The question for CoAg (P3m1) is at which biaxial strain in the (0001) plane its volume per atom reaches 13.599 Å³, within 0.010 Å³. We are answering it with PBEsol calculations in Quantum ESPRESSO. Only -1.5, -1, -0.5 and 0 % are open to us as settings for the runs.

Starting from 0 %, we get 13.683 Å³.

Our current value is too high, and stretching a crystal usually gives it more volume. That tells us which side to search, so the next setting was −0.5 %, giving 13.602 Å³. The target is reached at −0.5 %, with a result of 13.602 Å³. In all, the search needed two runs.